Which of 11 crystals that contain gallium has a band gap of 1.16 eV, within 0.10 eV? To find out, I calculated the band gap for one candidate at a time. I used optB86b-vdW in VASP 6.6.1. A relaxation with r2SCAN was done first. The calculations here use the resulting structures.

The mean atomic mass is already known for every candidate. It is listed in the table below.

| candidate | structure | mean atomic mass (u) |
|---|---|---|
| GaAg3 | R-3m | 98.3 |
| AlGaPN | P3m1 | 35.4 |
| Al5GaSb6 | P3m1 | 77.9 |
| Ga3AlAs4 | R3m | 67.0 |
| Ga3As2P | Cmc2_1 | 65.0 |
| GaAlN2 | R3m | 31.2 |
| Nb6AlGa | Pm-3 | 81.8 |
| Al5GaAs6 | P3m1 | 54.5 |
| Ga6AsN5 | Cm | 46.9 |
| Al5GaN6 | P3m1 | 24.1 |
| Al5GaP6 | P3m1 | 32.5 |

Earlier results for crystals that contain gallium show a trend. Those with a higher mean atomic mass mostly have a smaller band gap. We use this to guide the choice. The first candidate is Al5GaN6. Its band gap comes out as 2.93 eV. The value lies above the target. A crystal with a higher mean atomic mass is therefore next. This is Ga3As2P, at 65.0 u. The result is 0.85 eV. I drew a straight line through the last two results. It meets the target at a mean atomic mass of roughly 58.9 u. Al5GaAs6 is nearest to this, with 54.5 u, and gives 1.29 eV. After three runs, no matching crystal was found. The search rule and the earlier results set the expected mean atomic mass between 54.5 u and 65.0 u. However, no untried candidate has a mean atomic mass in this interval. The nearest result belongs to Al5GaAs6, with a value of 1.29 eV.